Finding a crystal with a set surface energy among films with (11-20) faces

Candidates: 15 films with (11-20) faces. Target surface energy: 1.59 J/m², within 0.10 J/m². Method: PBEsol in GPAW 26.7.0, one candidate at a time. Earlier calculations supply the mean nearest-neighbour distance for each candidate. The table below gives them.

| candidate | crystal structure | film | mean nearest-neighbour distance (Å) |
|---|---|---|---|
| AlInS3(11-20) | R3c | 12.6 Å | 2.386 |
| AgInTe2(11-20) | R-3m | 6.3 Å | 2.853 |
| CdPbSeS(11-20) | R3m | 4.1 Å | 2.565 |
| Ta2C(11-20) | CdI2 type | 7.7 Å | 2.120 |
| AlGeP(11-20) | P3m1 | 5.9 Å | 2.364 |
| VSiC2(11-20) | R3m | 6.2 Å | 1.847 |
| NbMoB4(11-20) | P6/mmm | 7.7 Å | 1.956 |
| La2SO2(11-20) | P-3m1 | 6.0 Å | 2.421 |
| SiGePbC(11-20) | P3m1 | 3.8 Å | 2.022 |
| In2AsP(11-20) | R-3m | 7.8 Å | 2.639 |
| SnPbSeS(11-20) | R3m | 12.6 Å | 2.696 |
| CdSnPbTe3(11-20) | P3m1 | 8.8 Å | 2.900 |
| ScTaC2(11-20) | R-3m | 6.3 Å | 2.093 |
| IrRuSi4(11-20) | R-3m | 5.7 Å | 2.405 |
| CrCdTeS(11-20) | P3m1 | 3.8 Å | 2.529 |

Earlier results for films with (11-20) faces show a trend. Those with a larger mean nearest-neighbour distance mostly have a lower surface energy. This guides the choice. The search starts with CdPbSeS(11-20). The result is 0.25 J/m². The result falls short of the target. So the search moves to a smaller mean nearest-neighbour distance, picking Ta2C(11-20) (2.120 Å). The result is 3.80 J/m². A straight line through the last two results puts the target at a mean nearest-neighbour distance of about 2.397 Å. Of the remaining candidates, IrRuSi4(11-20) comes nearest, at 2.405 Å. It gives 1.56 J/m². This crystal meets the target of 1.59 J/m². The search stops.